The task was to identify which of 10 crystals of space group Cmcm has a minimum direct gap of 2.286 eV within 0.200 eV. The minimum direct gap was computed successively for individual candidates with r2SCAN in VASP. Structural relaxation had been carried out beforehand using PBEsol. Below, each candidate is listed together with its known mean atomic mass.

```
candidate	mean atomic mass (u)
SrBiIO2	91.10
MgCrO4	23.38
PbBiClO2	96.73
Cs2PbO3	86.84
Sn	118.71
CsYCdSe3	95.19
SrZrO3	45.37
Ge	72.63
RbClO4	30.82
NaClO4	20.41
```

The choice of candidates was guided by earlier results for crystals of space group Cmcm, in which a higher mean atomic mass mostly goes with a smaller minimum direct gap.

For SrBiIO2, the first candidate, the calculation yields 3.762 eV. The value lies above the target. The next candidate, Sn, has a higher mean atomic mass of 118.71 u and gives 0.270 eV. Linear estimation from the two most recent results points to a mean atomic mass of about 102.77 u. Among the remaining crystals, PbBiClO2, with 96.73 u, is closest and gave 2.421 eV. This crystal thus satisfies the target of 2.286 eV within the tolerance and is the one sought.